The task is to pick, from 9 crystals that contain cadmium, the one whose effective hole mass is 0.218 mₑ within 0.005 mₑ. We work through the candidates one by one, using revPBE+D3 in SIESTA 5.4.2.

From earlier calculations, we already know the band gap of each candidate. They are listed here.

```
candidate     structure  band gap (eV)
ZnBe2CdTe3Se         Cm           1.93
ZnCd2Hg2S5         Imm2           0.81
Cd3HgTe3S          Ima2           0.55
Cd3HgTe3S          Imm2           0.51
MgCd2Te2Se         P3m1           0.73
Mg3Cd4HgSe8          Pm           1.21
Zn2CdTe3         C222_1           1.21
ZnBe2CdTeSe3         Cm           2.02
Mg6ZnCdS8          Cmmm           1.22
```

Among crystals that contain cadmium, earlier results show that the effective hole mass is mostly larger when the band gap is larger. This guides our choice of candidate.

The first candidate is Mg6ZnCdS8, and its effective hole mass comes out as 0.538 mₑ.

The result is above the target. Following the rule of thumb, we move to a smaller band gap and choose Cd3HgTe3S (Imm2) (0.51 eV), which gives 0.220 mₑ.

We are now close enough to the target of 0.218 mₑ, and this crystal is the one we wanted.